This search goes through 16 crystals of space group R-3 that contain oxygen for a density of 6.410 g/cm³, within 0.200 g/cm³. PBE calculations in VASP treat one candidate at a time.

Known mean atomic mass of the candidates:

```
candidate   mean atomic mass (u)
ZrMnB2O6                    26.4
Pr2TiAlO6                   45.3
Li8PbO6                     23.9
AgBiO3                      73.0
MnCoO3                      32.4
Na2MgC2O6                   17.3
AlInO3                      38.0
CuHgC2O6                    38.4
FeNiO3                      32.5
MgTiO3                      24.0
La3YO6                      60.2
CdCuC2O6                    29.6
TiVO3                       29.4
ZrTiZn2O6                   36.6
Li16Nb2N8O                  15.7
Na2LiOs2O6                  48.1
```

Among crystals of space group R-3 that contain oxygen, a higher mean atomic mass has mostly gone with a higher density in earlier results. The choice follows this trend.

Starting with AlInO3 gives 5.792 g/cm³. The last result is too low. A higher mean atomic mass points to Pr2TiAlO6 (45.3 u), which gives 6.527 g/cm³. The search ends at Pr2TiAlO6: 6.527 g/cm³, after two runs.